The task is to find which of 15 crystals that contain germanium has a density of 12.478 g/cm³, within 0.300 g/cm³. The density is calculated for one candidate at a time, with PET-MAD-S 1.6 in UPET 0.3.1. Each candidate's mean atomic mass is given in the following table.

| candidate | structure | mean atomic mass (u) |
|---|---|---|
| SiGeSn2 | P3m1 | 84.53 |
| Pt4Si3Ge | Pm | 117.15 |
| HfSi3Ge2N8 | Cc | 37.15 |
| ZnGeAs2 | I-42d | 71.96 |
| In2GeTe4 | R-3m | 116.10 |
| HfTa2Ge6 | C222 | 108.46 |
| Si5GeSn2 | Cm | 56.31 |
| SiGe5 | I-4m2 | 65.21 |
| Ge9C | R3m | 66.57 |
| Rb2Zn3GeAs4 | C222 | 73.94 |
| Ge3Sn3N8 | P-6 | 49.01 |
| BaHfGe2Cl | Cc | 99.31 |
| PdPt3Si2Ge2 | Pm | 111.64 |
| GeSn | R3m | 95.67 |
| Si5Ge7 | Pm | 54.07 |

Earlier results for crystals that contain germanium show a trend. Those with a higher mean atomic mass mostly have a higher density. This guides the choice. The rule applies only to crystals that contain germanium.

A first calculation for SiGeSn2 gives 4.981 g/cm³. The result is below the target. So a crystal with a higher mean atomic mass comes next: In2GeTe4, at 116.10 u. It yields 6.472 g/cm³. The result is too low. Next comes Pt4Si3Ge, with a higher mean atomic mass of 117.15 u. Its value is 12.574 g/cm³. The match is found. The search ends here, after three runs.